**A search of crystals that contain aluminium for a given volume per atom**

Calculations with PBE in the unnamed plane-wave code are used to search 13 crystals that contain aluminium for one with a volume per atom of 15.45 Å³, within 0.90 Å³. Only one candidate is calculated at a time.

Values of mean atomic mass, already available for all candidates, are listed here.

| candidate | structure | mean atomic mass (u) |
|---|---|---|
| AlGa2As3 | P4/mmm | 65 |
| AlB5As6 | P3m1 | 44 |
| AlC2 | I4/mcm | 17 |
| Al3InSb4 | I-42m | 85 |
| AlB2As3 | P4/mmm | 46 |
| Al5Co2Ni3 | P4/mmm | 43 |
| Al3Pd2Si | P4/mmm | 54 |
| AlGa2As3 | Immm | 65 |
| AlH3 | R-3c | 8 |
| Al3Cl | ReO3 type | 29 |
| AlN | NiAs type | 20 |
| Al2O | antifluorite | 23 |
| ScAl2N3 | P3m1 | 23 |

Earlier results for crystals that contain aluminium show a tendency for a higher mean atomic mass to go with a larger volume per atom, and this tendency guides the search. The first candidate is AlN, and its volume per atom is found to be 8.62 Å³. As the result is too low, Al3Cl is taken next, its mean atomic mass of 29 u being higher. The calculation gives 39.60 Å³. The value lies above the target. A candidate with a lower mean atomic mass is therefore needed, and Al2O, with 23 u, is calculated, giving 15.36 Å³. Since the target of 15.45 Å³ is met within the tolerance, this crystal is taken as the answer.